Tuning the maximum zone-centre phonon frequency without LO shift of CaPd2 (cubic Laves) through the pressure

At which pressure does the maximum zone-centre phonon frequency without LO shift of CaPd2 (cubic Laves) come to 286.8 cm⁻¹, within 2.0 cm⁻¹? Calculations with PBE in SIESTA answer this. Results are available for 0, 1.5, 3, 4.5 and 6 GPa, and nowhere in between.

The search opens with a run at 0 GPa, which gives 248.9 cm⁻¹. A first run at the edge of the range gave a value that was too low. Because settings remain on one side only, 3 GPa is tried next. It gives 258.8 cm⁻¹.

Still short of the target, though in the right direction. Going on to 6 GPa gives 285.4 cm⁻¹. Since this lies within the tolerance of the target, no further runs are needed.

The table below lists every run described above, in the order in which they were made.

| pressure (GPa) | max. phonon at Γ, no LO shift (cm⁻¹) |
|---|---|
| 0 | 248.9 |
| 3 | 258.8 |
| 6 | 285.4 |